Among 9 crystals that contain tin, one with a band gap of 2.3 eV, within 0.1 eV, is sought. Each candidate gets a separate HSE06 calculation in the unnamed plane-wave code. Earlier calculations provide these mean nearest-neighbour distances for the candidates:

| candidate | structure | mean nearest-neighbour distance (Å) |
|---|---|---|
| Zr4Ti3SnO16 | Pmm2 | 2.018 |
| Sn3Pb | I-42d | 3.035 |
| SnPb4TeSe4 | R3m | 3.080 |
| InAu2Sn | P-3m1 | 2.828 |
| CeSnO4 | P4/nmm | 2.252 |
| SnO2 | rutile | 2.059 |
| ZrSnO4 | Pmma | 2.073 |
| ZnSnP2 | I-42d | 2.428 |
| Cu2ZnSnS4 | I-42m | 2.342 |

Earlier results for crystals that contain tin show that a larger mean nearest-neighbour distance mostly goes with a smaller band gap. This guides the choice.

1. First calculated is ZrSnO4: 3.6 eV.
2. Since the result lies above the target, ZnSnP2 comes next, with a larger mean nearest-neighbour distance of 2.428 Å. Its value is 1.7 eV.
3. Drawing a straight line through the two latest points gives a mean nearest-neighbour distance near 2.316 Å, so Cu2ZnSnS4 (2.342 Å) is next. It gives 1.3 eV.
4. Contrary to the rule, the result for Cu2ZnSnS4 is further from the target. Other factors besides the mean nearest-neighbour distance play a part, and the search proceeds. A smaller mean nearest-neighbour distance should raise the result, so CeSnO4 (2.252 Å) follows and gives 2.3 eV.

With this result, the crystal sought is found after four runs.